We look for the biaxial strain in the (100) plane at which WMo (Cmme) has a Fermi velocity of 6.92 ×10⁵ m/s, within 0.02 ×10⁵ m/s, and run PBEsol calculations in SIESTA to find it. We take the crystal structures from relaxations carried out with r2SCAN. A run is possible at 0, +1, +2 and +3 %, and at no setting in between or beyond.

At +2 %, the first calculation yields 7.11 ×10⁵ m/s. The value lies above the target. A single run cannot tell the direction, so we try +3 % next and obtain 6.93 ×10⁵ m/s. With this result inside the tolerance, the search is complete.